Calculations with PBEsol in the unnamed code are used to find which of 13 crystals of space group P3m1 has an elastic constant C13 of 120.34 GPa, within 6.00 GPa. They are made for one candidate at a time.

The following table gives, for each candidate, the mean nearest-neighbour distance obtained in earlier calculations.

```
candidate,mean nearest-neighbour distance (Å)
Zn6Te3Se2S,2.47
HfMoN,2.14
Ge3Pb2C,2.32
Cd4SeS3,2.53
Zn6TeSe5,2.45
HfMoCN,2.20
HfMnN2,1.92
AlGaIn4P6,2.46
Al3Sb2P,2.52
TiVMo2N4,2.10
TaNb2WC2,2.15
Ge11Sn,2.48
ScGaN2,2.00
```

Within crystals of space group P3m1, earlier results show a larger mean nearest-neighbour distance mostly paired with a lower elastic constant C13, and this is what guides the choice here. Starting with Cd4SeS3, we find an elastic constant C13 of 42.23 GPa. Too low. Following the rule of thumb, we choose Ge3Pb2C, whose mean nearest-neighbour distance of 2.32 Å is smaller, and find 34.77 GPa. Against expectation, Ge3Pb2C ends up further from the target. The mean nearest-neighbour distance is a guide, not a law, and the search continues. Since the value is too low, the next candidate is ScGaN2, with a smaller mean nearest-neighbour distance of 2.00 Å. Its result is 118.40 GPa. This crystal satisfies the search, which ends here after three runs.